# Matching a prescribed density within a set of crystals that contain oxygen

Which of 12 crystals that contain oxygen has a density of 5.8 g/cm³, within 0.2 g/cm³? We calculate density for one candidate at a time, at the MACE-MPA-0 level with MACE 0.3.16. Each candidate's mean atomic mass, available beforehand, is tabulated below.

| candidate | structure | mean atomic mass (u) |
|---|---|---|
| LuY3Al2O9 | P31m | 43 |
| SnPbO3 | R3m | 75 |
| Ca2HfSnO6 | P4/mmm | 47 |
| NaBiO3 | R-3 | 56 |
| RhIr3O8 | Cmmm | 67 |
| BaSrBi4O12 | P2/m | 70 |
| HfSi2SnO8 | P2/m | 40 |
| CaTi2SnO6 | Amm2 | 35 |
| Sr2ZrPbO6 | Fm-3m | 57 |
| SiGe2CN4O2 | P1 | 27 |
| K2NbSbO6 | Fm-3m | 39 |
| TiSiGeO6 | P2 | 27 |

Guided by earlier results for crystals that contain oxygen, in which a higher mean atomic mass mostly accompanies a higher density, the search picks candidates accordingly.

We begin with CaTi2SnO6, obtaining 4.3 g/cm³.

A higher mean atomic mass is needed, and Ca2HfSnO6 (47 u) is calculated next, returning 5.8 g/cm³.

Since this agrees with the target of 5.8 g/cm³, the search ends with this crystal.